**Which pressure brings HgTe (zinc blende) to the wanted density?**

The task is to find the pressure that brings the density of HgTe (zinc blende) to 8.308 g/cm³, within 0.060 g/cm³. Calculations with r2SCAN in GPAW 26.7.0 answer it. At present the workflow accepts just the settings 0, 2, 4 and 8 GPa.

Our first run uses 0 GPa and returns 7.673 g/cm³. The result so far is too low. Since pressure raises the density, the search moves to 2 GPa, which gives 8.022 g/cm³. Drawing a straight line through the last two results, we expect the target at about 3.6 GPa. The closest setting we can use is 4 GPa, which gives 8.321 g/cm³. That meets the tolerance, and the search for 8.308 g/cm³ ends here.

All runs so far appear in the following table in the order in which they were made.

```
pressure (GPa)  density (g/cm³)
0                         7.673
2                         8.022
4                         8.321
```